**Search for a target minimum direct gap among crystals of two elements**

A crystal with a minimum direct gap of 7.2 eV within 0.2 eV is sought among 14 crystals of two elements. The calculations, performed one candidate at a time, employ r2SCAN in the unnamed code. Earlier calculations provide the mean nearest-neighbour distance for every candidate, as summarised in the following table.

| candidate | mean nearest-neighbour distance (Å) |
|---|---|
| Si3Ge11 (R3m) | 2.421 |
| WO3 (ReO3 type) | 1.898 |
| MgS (P6_3mc) | 2.451 |
| Ga2O3 (P6_3/mmc) | 1.942 |
| Si7Ge (Pm) | 2.357 |
| ZrO2 (rutile) | 2.105 |
| SiO2 (P4_32_12) | 1.612 |
| TiO2 (I4_1/amd) | 1.933 |
| TiO2 (P3_221) | 1.808 |
| Mg3N2 (R-3c) | 2.089 |
| ZrO2 (fluorite) | 2.204 |
| In2Se3 (Pnma) | 2.596 |
| SiGe13 (R3m) | 2.443 |
| CO2 (P6_422) | 1.384 |

For crystals of two elements, prior data suggest that the mean nearest-neighbour distance and the minimum direct gap move in opposite directions: a larger mean nearest-neighbour distance mostly coincides with a smaller minimum direct gap. This relation is used to guide the search.

We begin with SiO2, for which the minimum direct gap comes out as 6.3 eV.

This result is too low, so a crystal with a smaller mean nearest-neighbour distance is chosen next: CO2, with a mean nearest-neighbour distance of 1.384 Å. It gives 7.2 eV.

With this result, the desired crystal has been found after two runs in total.